**Finding the wanted formation energy among crystals that contain zinc**

Which of 12 crystals that contain zinc has a formation energy of −0.256 eV/atom, within 0.030 eV/atom? We calculate the formation energy for one candidate at a time with PET-OMat-S in UPET.

The table below lists the mean nearest-neighbour distance of each candidate from earlier calculations.

```
candidate      structure  mean nearest-neighbour distance (Å)
ZnFeCo4S8          F-43m                                2.264
ZnCd2SeS2           Imm2                                2.454
ZnCr4Ga           P4/nmm                                2.478
SrMgZnN2            P2/m                                2.248
ZnCdTeSe             R3m                                2.584
Zn3Te2Se            C222                                2.625
HfZnGa             P-62m                                2.674
MnZn3               R-3m                                2.675
Zn6Hg4Te5Se4S         Pm                                2.575
Zn4CdSe4S           Imm2                                2.476
Zn3CdSe2S2          Fmm2                                2.428
ZnHgS2              P3m1                                2.418
```

Within crystals that contain zinc, earlier results show that the formation energy is mostly higher when the mean nearest-neighbour distance is larger. Candidates are chosen with this in mind.

We start with ZnCdTeSe and obtain a formation energy of −0.560 eV/atom.

Since the value is below the target, the next choice is MnZn3, whose mean nearest-neighbour distance is larger at 2.675 Å. The result is 0.066 eV/atom.

Drawing a straight line through the last two results gives a mean nearest-neighbour distance of about 2.628 Å for the target. Next, then, is Zn3Te2Se (2.625 Å), with −0.395 eV/atom.

The last two results, joined by a straight line, point to a mean nearest-neighbour distance near 2.640 Å. Running HfZnGa, whose mean nearest-neighbour distance of 2.674 Å is the nearest among those left, gives −0.263 eV/atom.

This crystal is the one that was looked for, and the search ends.